Calculations with PBE in GPAW are used to find the share of B replaced by C at which the lattice parameter a of LuYIr6B4 (P6/mmm) comes to 5.3816 Å, allowing a deviation of 0.0010 Å. Calculations can be performed only at the following settings: 0, 25, 50, 75 and 100 %.

The initial run is made at 50 %. It gives 5.3913 Å. The result lies above the target. To establish which way to move, a second run is made at 100 %, yielding 5.3818 Å. It agrees with the target of 5.3816 Å within the tolerance, which concludes the search.